Among 12 crystals that contain gallium, we look for one with a band gap of 3.22 eV, within 0.20 eV, calculating each candidate separately with vdW-DF in SIESTA. Before these calculations, all structures were relaxed with PBEsol. The candidates and their known values of the mean atomic mass are given below.

```
candidate            mean atomic mass (u)
AlGa5SbN5 (P3m1)                    47.28
Ga3RuC4 (Immm)                      44.79
LaAl2Ga5O12 (R3)                    36.67
Nb3Cr3Ga2 (R32)                     71.77
AlGaSe3 (Cm)                        66.72
AlGaO3 (R3c)                        28.94
YSc3Ga3In2P9 (P31m)                 52.30
Al3GaO6 (R3)                        24.67
InGaZnO4 (R3m)                      44.85
ScGaN2 (C2/m)                       35.67
ScAl2Ga5O12 (R3)                    31.98
ScGa2BN4 (Pm)                       31.41
```

For crystals that contain gallium, earlier results suggest that the mean atomic mass and the band gap tend to move in opposite directions. Candidates with a higher mean atomic mass are therefore expected to have a smaller band gap.

We start with InGaZnO4, which gives 1.52 eV.

Since the value is too low, we turn to ScGa2BN4, with a lower mean atomic mass of 31.41 u. The result is 2.65 eV.

This is too low, so a crystal with a lower mean atomic mass is tried next: AlGaO3, whose mean atomic mass is 28.94 u. It gives 4.08 eV.

The search ends here without a match. From the results so far and the rule that guided the search, the wanted crystal should have a mean atomic mass between 28.94 u and 31.41 u, but none of the untried candidates falls in that range. The closest result came from ScGa2BN4, at 2.65 eV.